AlRh (CsCl type): pressure required for a given mean nearest-neighbour distance

Calculations with PET-MAD-S 1.6 in UPET were used to find at which pressure the mean nearest-neighbour distance of AlRh (CsCl type) came to 2.549 Å, within 0.004 Å. Calculations could be carried out only at 0, 5, 10 and 15 GPa.

The search began at 0 GPa, where the calculation gave 2.581 Å. The value so far was too high. Since pressure usually brings the atoms closer together, the next run used 5 GPa, which gave 2.558 Å. The result had moved toward the target without reaching it, so 10 GPa, further in the same direction, was tried next and gave 2.537 Å. The results for the neighbouring settings 5 GPa and 10 GPa lay on either side of 2.549 Å, and both were outside the tolerance. The closest was 2.558 Å, obtained with 5 GPa. Interpolating linearly between the two results gave about 7.1 GPa for the target.